**Locating a crystal with a given Debye temperature among crystals that contain niobium**

We have 8 crystals that contain niobium and want one with a Debye temperature of 357.3 K, give or take 9.0 K. The Debye temperature is obtained from MACE-MPA-0 calculations in MACE 0.3.16, for one candidate after another.

We already have the volume per atom for each candidate from previous calculations:

```
candidate          volume per atom (Å³)
Nb2Cr2CN (P2_1/m)                 11.53
Dy2TaNbO8 (P2)                    12.61
TaNbP2 (P-6m2)                    15.48
Nb2RuWO8 (P-1)                    10.97
Ta4NbMo3C4 (Pm)                   13.32
ZrTa2NbSi3Ge (Pm)                 16.78
NbSi3C4 (P-4m2)                   11.39
Ba2ZrNbO6 (Fm-3m)                 14.86
```

Earlier results for crystals that contain niobium show that those with a larger volume per atom mostly have a lower Debye temperature. This guides the choice of the next candidate.

1. The first candidate is Nb2Cr2CN, with a Debye temperature of 630.9 K.
2. Too high. The next candidate, ZrTa2NbSi3Ge, has a larger volume per atom (16.78 Å³) and gives 355.4 K.

This is the crystal we were looking for, and the search ends here.